We look for the share of Ga replaced by In at which Ga4Sb3P (Amm2) has a Debye temperature of 194 K. A difference of 2 K is allowed. The runs use MACE-MPA-0 in MACE. The available settings are 25, 50, 75 and 100 %. Runs at any other setting are not possible.

At 50 %, the first run gives 214 K.

This is too high. One run does not show which way to go, so we try 25 %. It gives 233 K.

By a straight line through the last two runs, the target lies near 76 %. The nearest setting is 75 %. It yields 200 K.

The step helped, but too little. A run further on, at 100 %, gives 190 K.

So none of the available settings works. The results for the neighbours 75 % and 100 % enclose 194 K, yet both lie outside the tolerance. The nearer one is 100 %, with 190 K. A straight line through both results reaches 194 K near 90 %.